SrHfTiPbO6 (I-4): finding the right biaxial strain in the (100) plane for a target in-plane stress

What biaxial strain in the (100) plane puts the in-plane stress of SrHfTiPbO6 (I-4) at 4.0 GPa? Within 0.5 GPa is good enough. We try settings one by one with MACE-MPA-0 in MACE. The choices are -2, -1, +1 and +2 %. Those are the only settings we can run.

First run: -2 %. Result: -6.8 GPa. Our value is too low. Because more stretching needs more tensile stress, the next step is +1 %. It gives 1.9 GPa. Put a straight line through those two points. The target sits at roughly +1.7 %. We run +2 %, the nearest setting, and get 3.7 GPa. This one is within the tolerance. So we are finished. It took three runs.